This entry searches 13 crystals that contain silicon for one with a minimum direct gap of 4.623 eV, within 0.200 eV. Candidates are calculated one by one with GLLB-SC in GPAW. Geometries were not relaxed here. They were taken from a relaxation with HSE06.

Candidates and their known mean atomic mass:

```
candidate      structure  mean atomic mass (u)
RuSi               P2_13                  64.6
HfSi5N8              I-4                  30.8
Cd4SiGeO8           P2/m                  48.5
HfSiO4          I4_1/amd                  45.1
ZnCu2SiTe4         I-42m                  91.4
SiGe               P-6m2                  50.4
Mg2SiSnAs4           I-4                  61.9
SiSnPb2P4            I-4                  85.6
Sr3SiO              Imma                  61.4
FeSi               P2_13                  42.0
SiC               P6_3mc                  20.0
Si3GeC2           Cmc2_1                  30.2
Mg2Si       antifluorite                  25.6
```

For crystals that contain silicon, earlier results indicate that the minimum direct gap is mostly smaller where the mean atomic mass is higher. The search uses this to decide which candidate to try. Starting with SiSnPb2P4 gives a minimum direct gap of 0.780 eV. Too low, so the search moves to a lower mean atomic mass. SiGe has 50.4 u and gives 1.093 eV. Too low. Next is a crystal with a lower mean atomic mass, SiC at 20.0 u. Result: 4.737 eV. That matches 4.623 eV. Search done after three runs.